Target: an effective electron mass of 0.57 mₑ, within 0.02 mₑ, among 11 crystals that contain mercury. Method: PBEsol in GPAW, one candidate per run.

The minimum direct gap of each candidate is known from earlier calculations and is listed in the table below.

```
candidate,minimum direct gap (eV)
Cu6Hg3As4S12 (R3),0.4
MgHg2S3 (Pmn2_1),0.3
Zn2CdHgTe4 (P3m1),0.3
Cd7HgTe8 (Cm),0.5
CaHgF4 (Cmmm),2.7
Be4HgTe5 (I-4),2.2
Zn2BeHg3S6 (Cm),0.5
MgZnHgTe3 (Imm2),0.7
ZrHgS3 (R-3c),1.0
MgHgGeSnO6 (R3),1.4
Cs2HgI4 (P2_1),2.0
```

Among crystals that contain mercury, a larger minimum direct gap has mostly gone together with a larger effective electron mass in earlier results. The search uses this as a guide.

We start with Be4HgTe5. Its effective electron mass comes out as 0.44 mₑ.

The value is too low. We move to a larger minimum direct gap and take CaHgF4 (2.7 eV), which gives 0.58 mₑ.

This value satisfies the tolerance, and the search among the crystals stops with this one.